# Progress on matching a set minimum optical phonon frequency among crystals that contain silicon

The question for this part of the work was which of 14 crystals that contain silicon reaches a minimum optical phonon frequency of 344.9 cm⁻¹, within 8.0 cm⁻¹. We answered it with r2SCAN calculations in VASP, one candidate after another.

The table below lists the volume per atom of the candidates, taken from calculations carried out earlier.

| candidate | structure | volume per atom (Å³) |
|---|---|---|
| Th3Si2 | P4/mbm | 25.7 |
| BaSi2 | P4_132 | 25.5 |
| Si11Sn | P-4m2 | 21.2 |
| IrSi | Pnma | 14.2 |
| Si2GeC | P3m1 | 15.2 |
| SiSn2Pb | P-4m2 | 32.4 |
| NiRuSi4 | P4/mmm | 13.9 |
| SiO2 | Pa-3 | 7.3 |
| SiSb2O7 | P6_3/m | 14.5 |
| SiPbP2 | I-42d | 22.6 |
| BaSi2 | CdI2 type | 25.5 |
| PtIrSi | half-Heusler | 15.0 |
| SiGe5 | P-3m1 | 22.3 |
| PdSi2 | fluorite | 16.0 |

For crystals that contain silicon, previous results indicate that the minimum optical phonon frequency tends to be lower where the volume per atom is larger, and the choice of the next candidate followed this trend.

For BaSi2 (CdI2 type), the first candidate, the minimum optical phonon frequency turned out to be 138.6 cm⁻¹. That was lower than wanted, so the search continued with SiO2, which has a smaller volume per atom at 7.3 Å³. Its result was 345.9 cm⁻¹. With this result the sought crystal had been found, and no further candidates were examined.